## Finding the thickness of a film with (010) faces that gives Cd4Te2SeS (Cm) a target minimum direct gap

A minimum direct gap of 1.35 eV, within 0.04 eV, is targeted for Cd4Te2SeS (Cm) by varying the thickness of a film with (010) faces. All runs were made in VASP with PBEsol. It should be kept in mind that calculations are possible at 4.4, 6.6, 8.8 and 11 Å and at no other settings.

The first run, at 11 Å, gives 1.17 eV. The first run was made at an extreme of the available settings, and its result was too low. Only settings on one side therefore remain, so 6.6 Å was tried next. This gave 1.47 eV. The target lies between the results at 6.6 Å and 11 Å, so 8.8 Å is tried next. It gives 1.38 eV. That lies within the tolerance, and no further runs were needed.

The runs are summarized in the following table, in chronological order.

\begin{tabular}{lr}
\hline
thickness (Å) & minimum direct gap (eV) \\
\hline
11 & 1.17 \\
6.6 & 1.47 \\
8.8 & 1.38 \\
\hline
\end{tabular}